Picking a crystal by minimum direct gap among crystals of three elements

The goal is a minimum direct gap of 2.8 eV, within 0.1 eV. There are 14 crystals of three elements to choose from, and each is calculated with optB86b-vdW in VASP only when needed. Before starting, look at the volume per atom of the candidates, which earlier calculations provide:

| candidate | structure | volume per atom (Å³) |
|---|---|---|
| MgSiAs2 | I-42d | 23.77 |
| SrCaO4 | I422 | 12.63 |
| ZrSeS | P3m1 | 24.14 |
| ScGaN2 | R-3m | 10.45 |
| MgCd3Se4 | P-43m | 28.32 |
| Li6AsP | P-6m2 | 15.25 |
| La4Te3S3 | R3m | 33.04 |
| AlBN2 | P-6m2 | 11.11 |
| HfNiSi | half-Heusler | 15.89 |
| B3SbAs2 | P3m1 | 15.37 |
| GaAlN2 | R-3m | 8.95 |
| AlAgTe2 | I-42d | 30.65 |
| SrMg2O3 | Immm | 12.30 |
| Li2SiN2 | I4/mmm | 13.80 |

The choice is guided by earlier results for crystals of three elements, where a smaller minimum direct gap is mostly found together with a larger volume per atom.

First, HfNiSi is calculated, giving 1.1 eV.

The result is too low, so the search moves to a smaller volume per atom. For GaAlN2, with 8.95 Å³, the value is 2.7 eV.

That is within the tolerance, so this crystal is the answer, found after two runs.